The pressure is adjusted until the mean nearest-neighbour distance of CaTiO3 (cubic perovskite) lies within 0.002 Å of 2.077 Å. Each run uses r2SCAN as implemented in GPAW 26.7.0. The search is restricted to 0, 4, 8, 12 and 16 GPa, since runs are possible at these settings alone.

The first run, at 0 GPa, gives 2.090 Å. The value obtained so far was too high. It is known that pressure usually brings the atoms closer together. The next run therefore used 8 GPa, on the side this points to. It gave 2.064 Å.

A straight line through the last two runs reaches the target at about 4.0 GPa. The nearest available setting is 4 GPa, which gives 2.076 Å. The result meets the target of 2.077 Å within the tolerance. No further run is needed, and the search ends after three runs.